The strain along [100] under uniaxial stress at which Ta3N5 (Cmcm) attains a minimum direct gap of 1.82 eV, within 0.01 eV, is sought through calculations with r2SCAN in VASP. Results are available solely for -3, -1.5, 0, +1.5 and +3 %.

The first run, at +3 %, gives 1.72 eV.

The next run uses 0 % and gives 1.82 eV. It lies on the only remaining side, because the first run, at an extreme setting, was too low.

This is within the tolerance of the target, and the search ends.